### A search through crystals of space group Fmmm that contain tungsten for a given minimum optical phonon frequency

There are 10 crystals of space group Fmmm that contain tungsten to choose from. We look for one with a minimum optical phonon frequency of 60.3 cm⁻¹, within 2.0 cm⁻¹. The minimum optical phonon frequency is calculated with SevenNet-0 in SevenNet, one candidate at a time.

Earlier calculations give the mean nearest-neighbour distance of every candidate. These values are listed below.

```
candidate  mean nearest-neighbour distance (Å)
NbW2Si6                                   2.62
WMo2                                      2.72
Ta2W                                      2.81
W2MoSi6                                   2.61
Nb2W                                      2.78
VW2Si6                                    2.59
TaW2                                      2.72
W5Mo2                                     2.73
TaW6                                      2.73
TaW2Si6                                   2.61
```

Among crystals of space group Fmmm that contain tungsten, a larger mean nearest-neighbour distance mostly goes with a lower minimum optical phonon frequency. This is known from earlier results. It guides the choice of candidates.

The first candidate is TaW2Si6. Its minimum optical phonon frequency comes out as 77.6 cm⁻¹.

The result is above the target. The next candidate should have a larger mean nearest-neighbour distance. We take WMo2, whose mean nearest-neighbour distance is 2.72 Å. It gives 76.8 cm⁻¹.

Too high. We move to a larger mean nearest-neighbour distance and choose Nb2W (2.78 Å). The result is 76.3 cm⁻¹.

We are above the target. Next is Ta2W, with a larger mean nearest-neighbour distance of 2.81 Å. Its result is 59.3 cm⁻¹.

This is the crystal we were looking for. The search stops here.